## Choice of pressure for a target lattice parameter b in TaVO5 (P2_1/m)

For TaVO5 (P2_1/m), the lattice parameter b is to be brought to 3.72 Å, within 0.01 Å, by choice of pressure. Each run is a calculation with MACE-MPA-0 in MACE. Admissible settings: 0, 5, 10 and 20 GPa. No intermediate values can be computed.

The first run, at 0 GPa, gives 3.80 Å. The current result is too high. It is known that pressure usually shortens the lattice parameters. The search therefore moves to 10 GPa, which yields 3.72 Å. This meets the target 3.72 Å within the tolerance. The search ends, having taken two runs.